**Searching among crystals of the CsCl type for a wanted shear modulus**

Which of 11 crystals of the CsCl type has a shear modulus of 57.49 GPa, within 3.00 GPa? To find out, the shear modulus is calculated for one candidate at a time with PBEsol in VASP 6.6.1.

Earlier calculations give the volume per atom of each candidate, and these values are listed in the table below.

| candidate | volume per atom (Å³) |
|---|---|
| MgTi | 18.374 |
| ScZn | 18.006 |
| NaPb | 27.073 |
| ScPd | 17.431 |
| GdZn | 22.123 |
| ScRu | 15.907 |
| LuCd | 23.557 |
| HfPt | 17.756 |
| ZrRu | 16.885 |
| NaHg | 24.281 |
| WMo | 15.522 |

The choice of candidates is guided by what earlier results show for crystals of the CsCl type, namely that those with a larger volume per atom mostly have a lower shear modulus.

The search begins with NaPb, which yields 9.35 GPa.

Since the value lies below the target, we turn to a crystal with a smaller volume per atom, namely GdZn with 22.123 Å³, and obtain 28.17 GPa.

That result is too low, so a crystal with a smaller volume per atom comes next: MgTi, whose volume per atom is 18.374 Å³. It gives 34.44 GPa.

Because the last value is too low, the next candidate should have a smaller volume per atom. ScRu, at 15.907 Å³, is chosen and yields 57.85 GPa.

With that, the search is over, since this crystal matches the target within the tolerance after four runs.